Searching among films that contain iron for a given surface energy

Among 11 films that contain iron, we look for one whose surface energy is 1.61 J/m², to within 0.03 J/m². Each candidate is calculated in turn with EAM, using LAMMPS. For each candidate, the mean nearest-neighbour distance is already known from previous calculations, and the table below gathers them.

| candidate | crystal structure | film | mean nearest-neighbour distance (Å) |
|---|---|---|---|
| Fe3Co2Ni(100) | Cmmm | 7.8 Å | 2.4348 |
| FePt(110) | P4/mmm | 5.7 Å | 2.5705 |
| FeNiPt2(110) | Pmmm | 6.5 Å | 2.5374 |
| FeNi2Pd2Pt(100) | C2 | 6.5 Å | 2.5514 |
| FeCo2Ni(100) | I-4m2 | 3.5 Å | 2.4785 |
| FeCoPd(110) | I4mm | 7.8 Å | 2.4914 |
| Fe3Pt(111) | Cu3Au type | 10.6 Å | 2.5026 |
| Fe3Ni(111) | Cu3Au type | 6.0 Å | 2.4459 |
| FeCo2(001) | Cmcm | 6.1 Å | 2.4848 |
| FeNi2Pt(110) | Pmmm | 4.2 Å | 2.4870 |
| Fe3Ni2(010) | Fmmm | 7.5 Å | 2.4262 |

In earlier results for films that contain iron, the crystals whose mean nearest-neighbour distance is larger mostly have a surface energy that is higher. This trend guides the choice.

1. For FeNi2Pt(110), the first candidate, the calculation gives a surface energy of 2.22 J/m².
2. To bring the value down, we move to a smaller mean nearest-neighbour distance and take Fe3Ni2(010), at 2.4262 Å. The calculation gives 1.62 J/m².

With this, the crystal that matches the target of 1.61 J/m² has been found.